# Finding the strain along [001] under uniaxial stress at which ZnSiO3 (Cm) reaches a given band gap

At which strain along [001] under uniaxial stress does the band gap of ZnSiO3 (Cm) come to 1.072 eV, to within 0.002 eV? We answer this question with PBEsol calculations in the unnamed plane-wave code. Runs may be carried out at -2, -1, 0, +1 and +2 %, and at no other settings.

The first run, at 0 %, gives 1.060 eV.

The value falls short of the target, but one run does not tell us which way to proceed. We therefore try +2 %, which gives 1.078 eV.

Drawing a straight line through the two most recent points, we expect the target at roughly +1.3 %. The closest setting we can use is +1 %. It gives 1.073 eV.

The result therefore meets the target within the tolerance. In total, three runs were needed.

The runs described above are collected in the following table, in the order in which they were carried out.

```
strain (%)	band gap (eV)
0	1.060
2	1.078
1	1.073
```